Choosing the pressure that gives LiInO (C2/m) its target density

We seek the pressure at which LiInO (C2/m) has a density of 4.823 g/cm³ (tolerance 0.030 g/cm³). The density is calculated with rev-vdW-DF2, using CP2K 2026.2. Restrict the search to 0, 2, 4 and 8 GPa, since these are the only settings at which runs can be carried out.

We start at 0 GPa and obtain 4.483 g/cm³. The value so far is too low. Since pressure raises the density, the next setting to try is 4 GPa, which gives 4.819 g/cm³. This is within the tolerance of the target, so the search ends here.